The question was at which share of Ba replaced by Sr the lattice parameter c of Ba3HfTi2O9 (P-3m1) reaches 6.98 Å, within 0.01 Å. It was answered by calculations with PBE in VASP. The answer has to be looked for among 0, 33.3, 66.7 and 100 %, since runs are possible at these settings only.

First, a run at 100 % was made, giving 6.95 Å.

Since the first run already used an extreme setting and its value came out too low, the search could only continue in one direction. The next run was made at 66.7 %, which gave 6.98 Å. This lies within the tolerance, and the search was stopped after two runs.